Sought: the pressure at which Ge2SnPbTe5 (P3m1) has a mean nearest-neighbour distance of 2.934 Å, within 0.001 Å. Calculated with rev-vdW-DF2 in Quantum ESPRESSO. No settings other than 0, 0.5, 1 and 2 GPa are available for runs.

Starting at 0 GPa gives 2.957 Å. The value so far is too high. Since pressure usually brings the atoms closer together, the next run uses 1 GPa, which gives 2.946 Å.

Taking the last two runs as a straight line, the target falls at about 2.09 GPa. The closest setting available, 2 GPa, yields 2.934 Å. That is close enough to the target, so the search stops here.